This brief looks for the thickness of a film with (0001) faces at which Ba3GaN3 (P6_3/m) has a minimum direct gap of 0.645 eV, to within 0.010 eV. The calculations use PBEsol and are run with Quantum ESPRESSO. For reference, the available settings are 5.7, 8.5, 11.4 and 14.2 Å, and no others.

The first run, at 5.7 Å, gives 0.894 eV.

A value above the target at the outermost setting leaves settings on one side only. The next, 11.4 Å, yields 0.738 eV.

That was a step in the right direction, though too short. At 14.2 Å, further along, the result is 0.648 eV.

The value is now close enough to 0.645 eV, and the search ends after three runs.

The following table gathers these runs in the sequence in which they were performed.

| thickness (Å) | minimum direct gap (eV) |
|---|---|
| 5.7 | 0.894 |
| 11.4 | 0.738 |
| 14.2 | 0.648 |